# Which of the crystals that contain antimony has the minimum direct gap we want

We have 12 crystals that contain antimony and want the one whose minimum direct gap is 4.6 eV, within 0.1 eV. Each candidate gets its own HSE06 calculation in VASP, one after another. The crystal structures were relaxed beforehand with PBE, and these calculations start from those structures.

Each candidate's mean atomic mass is already available, as listed here:

| candidate | mean atomic mass (u) |
|---|---|
| PbSb2O6 (P-31m) | 60.7 |
| AlIn2Sb3 (I-4m2) | 103.7 |
| AlB6Sb7 (R3) | 67.4 |
| Cs2LiSbBr6 (Amm2) | 87.4 |
| Al2Cu2SbPCl2 (C2) | 50.6 |
| Al4Sb3P (Amm2) | 63.0 |
| ScPtSb (half-Heusler) | 120.6 |
| ScAlSb2 (P3m1) | 78.9 |
| SrSb2O6 (P-31m) | 47.5 |
| Al2SbAs (P3m1) | 62.7 |
| Al2SbAs (P-4m2) | 62.7 |
| BiSbSe3 (C2) | 113.5 |

Earlier results for crystals that contain antimony show that a higher mean atomic mass mostly goes with a smaller minimum direct gap, and we use that to pick the next candidate.

Our first pick is AlIn2Sb3. It comes out at 0.7 eV. We're below the target, so we pick SrSb2O6, whose mean atomic mass of 47.5 u is lower. That gives 4.6 eV. That settles it: this crystal is the one we were looking for.